# Search over biaxial strain in the (001) plane for a target volume per atom in Al3Co2CuRu2 (P2/m)

At what biaxial strain in the (001) plane does the volume per atom of Al3Co2CuRu2 (P2/m) come to 12.38 Å³, within 0.03 Å³? To answer this, we carried out PBE calculations with VASP. Runs could be performed only at -1.5, 0, +1.5 and +3 %.

A first run at 0 % gives 12.55 Å³.

Our value is too high. We know that stretching a crystal usually gives it more volume, so the next setting to try is −1.5 %, and it yields 12.40 Å³. The result falls within the tolerance, which completes the search after two runs.